At which pressure does the mean nearest-neighbour distance of InS (Pnnm) reach 2.5081 Å, within 0.0006 Å? PBEsol calculations in VASP answer this. Only the settings 0, 1, 2 and 3 GPa can be computed.

The first run, at 0 GPa, gives 2.5163 Å. The value so far is too high. Since pressure usually brings the atoms closer together, the next run uses 1 GPa, which gives 2.5119 Å. The linear estimate from the last two runs is about 1.9 GPa. The closest setting available is 2 GPa, which gives 2.5078 Å. The value falls within the tolerance, and no further runs are needed.